### Finding the biaxial strain in the (001) plane at which IrO2 (rutile) reaches a target density

Using SevenNet-0 in SevenNet, we look for the biaxial strain in the (001) plane that brings the density of IrO2 (rutile) to 11.08 g/cm³, within 0.03 g/cm³. Now, runs can be done at -2.4, -1.2, 0, +1.2 and +2.4 %, but not at any other setting.

The first run is at +2.4 %, and it comes out at 11.03 g/cm³.

The value so far is too low, and since stretching a crystal usually lowers its density, the next setting to try is 0 %, which gives 11.29 g/cm³.

The results at 0 % and +2.4 % bracket the target. Running at +1.2 %, between the two, gives 11.16 g/cm³.

Here the search ends without a setting that works. The target of 11.08 g/cm³ lies between the results for +1.2 % and +2.4 %, which are neighbours among the available settings, but neither result is within the tolerance. The closer of the two is +2.4 %, with 11.03 g/cm³, and a straight line between the two results would reach the target at about +1.9 %.